At which share of S replaced by Se does the lattice parameter a of ZrTaSnS6 (single layer) reach 3.753 Å within 0.006 Å? Determined by calculations with MACE-MPA-0 in MACE 0.3.16. Runs are possible only at 0, 33.3, 66.7, 83.3 and 100 %.

Starting at 100 %, the result is 3.765 Å. 66.7 % is tried next, as the first run, made at the outermost setting, came out too high and left settings on one side only. Result: 3.723 Å. A straight line through the last two results points to about 90 %. The nearest setting, 83.3 %, gives 3.736 Å. Neither 83.3 % nor 100 %, the two settings whose results enclose 3.753 Å, is within tolerance. 100 % is closer, giving 3.765 Å. A straight line between them places the target at approximately 93 %.

The table lists every run in the order performed.

```
share replaced (%)  a (Å)
100                 3.765
66.7                3.723
83.3                3.736
```